# Which thickness of a film with (11-20) faces gives MgCdSeS (P3m1) the right band gap

At which thickness of a film with (11-20) faces does MgCdSeS (P3m1) reach a band gap of 2.262 eV, within 0.040 eV? We answer that by running PBE+D3(BJ) calculations in SIESTA. Keep in mind that the choices are 4.2, 8.3, 12.5 and 16.7 Å. We can't do a run at any other setting.

Our first run is at 8.3 Å, and it comes out at 2.451 eV. That's too high, and from one run we can't tell which way to go, so we try 16.7 Å. It gives 2.160 eV. The target lies between the results at 8.3 Å and 16.7 Å, so we try 12.5 Å, which sits between them. It gives 2.271 eV. So we're within the tolerance, and that ends the search.